This section searches 12 crystals of space group P4/nmm for a mean nearest-neighbour distance of 3.169 Å within 0.030 Å. Each candidate is calculated in turn with PBEsol in VASP.

We start from the known mean atomic mass of the candidates, listed below.

```
candidate  mean atomic mass (u)
NaAgO                        49
LaFeAsO                      71
LaCu2Sn2                    101
NbAsO5                       35
MnAu                        126
ZrCd                        102
MnAlPb                       96
La2BiN                      125
ZrCoGe2                      74
ZrAu                        144
SnPbTe2                     145
Pb2SeS                      131
```

For crystals of space group P4/nmm, earlier results link a higher mean atomic mass to a mostly larger mean nearest-neighbour distance, and the search relies on this link.

We calculate LaFeAsO first and obtain 2.325 Å. We continue with ZrAu, whose mean atomic mass is higher at 144 u, because the last result is too low. This yields 2.849 Å. The result is too low. A higher mean atomic mass points to SnPbTe2, with 145 u, and the calculation gives 3.152 Å. The value lies within the tolerance, so this is the crystal in question and no further candidates need checking.